Goal: find the biaxial strain in the (0001) plane at which the density of ZrNb4C2N3 (R3m) reaches 7.596 g/cm³, within 0.010 g/cm³. Calculated with PET-MAD-S 1.6 in UPET. We can compute at -1.6, -0.8, 0, +0.8 and +1.6 % and at no other settings.

First calculation at -1.6 % gives 7.803 g/cm³. Value too high at this point. Stretching a crystal usually lowers its density, so we try -0.8 % next. The run gives 7.760 g/cm³. A line through the last two points hits the target near +2.25 %. Closest option is +1.6 %. Got 7.592 g/cm³. Close enough to 7.596 g/cm³. Search done after three runs.